Our task is to find the biaxial strain in the (11-20) plane at which GaInAs2 (P3m1) has a density of 5.31 g/cm³, within 0.02 g/cm³. We shall do this by running PET-MAD-S 1.6 calculations in UPET 0.3.1. We are limited to a fixed set of settings here, namely -1.5, 0, +1.5 and +3 %, so no other values can be chosen.

At +3 %, the first run comes out at 5.19 g/cm³. With the value currently too low, we can use the fact that stretching a crystal usually lowers its density. This points us to 0 %, which gives 5.41 g/cm³.

The last two runs define a straight line, which crosses the target near +1.4 %. The closest setting on offer is +1.5 %. It gives 5.30 g/cm³. That is close enough to the target of 5.31 g/cm³, and we can stop.